## The share of Sr replaced by Ba at which Sr2ZnS3 (Pnma) reaches a target lattice parameter a

Runs with PBE in VASP are used to find the share of Sr replaced by Ba at which Sr2ZnS3 (Pnma) has a lattice parameter a of 8.569 Å, to within 0.020 Å. Calculations are available only at the following settings: 0, 12.5, 62.5, 87.5 and 100 %.

At 0 %, the first run yields 8.536 Å. The search proceeds to 62.5 % and obtains 8.790 Å. This follows from the first run, made at the edge of the range, having returned too low a value, which left only one side to explore. A linear estimate from the last two runs puts the target at about 8 %. The closest setting available is 12.5 %, and it gives 8.576 Å. That is close enough to 8.569 Å, and no further runs are made. In total three runs were needed.